Which of 15 crystals of space group R-3 has an electronic permittivity of 8.4, within 0.2? We calculate the electronic permittivity one candidate at a time with r2SCAN in the unnamed code. Known values of the minimum direct gap, taken from earlier calculations, are given for all candidates in the table.

```
candidate,minimum direct gap (eV)
CaGeO3,5.1
MgSnO3,3.7
Al3GaO6,5.8
MgHfF6,8.4
CdTiO3,3.6
La2MgSiO6,4.6
RbPF6,8.6
TaNbH2O6,3.1
La2MgTiO6,3.8
RbAsF6,6.6
RbBiF6,4.0
MgSiSe3,1.4
ZrZnO3,4.5
La2MgGeO6,5.0
RbSbF6,6.3
```

Earlier results for crystals of space group R-3 show that those with a larger minimum direct gap mostly have a lower electronic permittivity. This guides the choice of candidates. For Al3GaO6, the first candidate, the result is 3.2. With the result too low, we turn to MgSiSe3, which has a smaller minimum direct gap (1.4 eV). Result: 8.5. This crystal is the one sought, so the search ends after two runs.